This section finds the biaxial strain in its plane at which the minimum direct gap of Mo2SeS3 (single layer) comes to 1.68 eV, within 0.01 eV, using calculations with PBEsol in GPAW 26.7.0. Calculations are available only at 0, +0.5, +1 and +2 %.

At 0 %, the first calculation gives 1.72 eV. The search began at the end of the range of settings, where the result came out too high. This leaves settings on one side only. With +1 % the calculation gives 1.62 eV. A linear estimate from the two latest runs gives about +0.40 %. Running at +0.5 %, the closest available setting, yields 1.66 eV. Since 0 % and +0.5 % are neighbouring settings whose results bracket the target of 1.68 eV, and neither is within the tolerance, no setting fits. The best available is +0.5 %, giving 1.66 eV. Joining the two results by a straight line suggests about +0.33 %.